**Which share of S replaced by Se gives HfS2 (CdI2 type) the volume per atom we want?**

For HfS2 (CdI2 type), which share of S replaced by Se gives a volume per atom of 23.717 Å³, within 0.100 Å³? I find out by running PBE+D3(BJ) calculations in the unnamed plane-wave code. I can only run the calculations at 0, 12.5, 50, 75 and 100 %, so the answer must be picked from these settings.

My first run, at 12.5 %, gives 22.038 Å³. The result falls short of the target, and a single run gives no direction. I therefore try 0 %, which yields 21.655 Å³.

I fit a straight line to the last two runs and read off about 67 %. The run at 75 %, the nearest available setting, gives 23.709 Å³. That is within the tolerance, which ends the search.